**Setting the volume per atom of TaP (WC type) by varying the biaxial strain in the (11-20) plane**

We ask at which biaxial strain in the (11-20) plane the volume per atom of TaP (WC type) reaches 15.67 Å³, within 0.02 Å³. We answer this with PET-OMat-S calculations in UPET. Calculations are available only at -2.25, -1.5, -0.75 and 0 %.

Our first run uses −2.25 % and returns 15.57 Å³. The current result is too low. It is known that stretching a crystal usually gives it more volume. This points to −1.5 %, which yields 15.68 Å³. It matches 15.67 Å³ within the tolerance. The search ends after two runs. An interpolation between the runs places exactly 15.67 Å³ near −1.568 %.